The aim was to find the share of Pd replaced by Pt at which the volume per atom of Pd2Ge (P-62m) reached 14.631 Å³, within 0.030 Å³. This was answered with LDA calculations in GPAW. Runs were possible only at the following settings: 0, 16.7, 66.7, 83.3 and 100 %.

At 16.7 %, the first run gave 14.408 Å³. The value was too low. With only one run, the direction was unknown, so a second run followed at 66.7 %, giving 14.637 Å³. With this the target was reached within the tolerance. The search took two runs in total. Interpolated between the runs, exactly 14.631 Å³ would have been reached at about 65.4 %.